I want to know at which biaxial strain in the (0001) plane the strain normal to the plane of Ti3Ta3Cu2Ru4 (P-3m1) reaches 1.73 %, within 0.20 %. I answer this with r2SCAN calculations in the unnamed plane-wave code. The available runs cover -2.4, -1.2, +1.2 and +2.4 % and nothing in between.

The run at +1.2 % comes out at -1.07 %.
At this point the value was too low, and it is known that a crystal that is stretched in a plane usually gets thinner across it. Following that, I tried -1.2 %, which gave 1.15 %.
I go further in the same direction, to -2.4 %, and obtain 2.38 %.
No available setting hits the target of 1.73 % within the tolerance. It lies between the results of -2.4 % and -1.2 %, which are next to each other. Of these two, -1.2 % comes closest, giving 1.15 %. By a straight line between them, the target would be reached at about -1.8 %.